At what share of Cl replaced by Br does the mean nearest-neighbour distance of MgZnCl4 (C2/m) come to 2.61 Å, within 0.01 Å? To answer this, we carried out LDA calculations with SIESTA 5.4.2. The setting can take only the values 0, 37.5, 75 and 100 %, and no other values were available for the calculations.

The search begins at 37.5 %, with a result of 2.50 Å.

This is too low, and a single run does not show in which direction to move, so a second run was made at 100 %. It gives 2.61 Å.

This is within the tolerance of the target, and the search ends here.